# Finding the biaxial strain in the (0001) plane for a target density in Ga2AsP (R3m)

We look for the biaxial strain in the (0001) plane that brings the density of Ga2AsP (R3m) to 4.570 g/cm³ (tolerance 0.010 g/cm³), calculating with SCAN in GPAW 26.7.0. The calculations can be run at -1, 0, +1 and +2 % and at no other settings.

At 0 %, the calculation gives 4.708 g/cm³. Stretching a crystal usually lowers its density. With the value so far too high, the search continues at +1 %, which yields 4.636 g/cm³.

A straight line through the two latest runs hits the target near +1.9 %, so the next run is at +2 %. It gives 4.566 g/cm³. This meets the target of 4.570 g/cm³ within tolerance, and the search ends after three runs in total.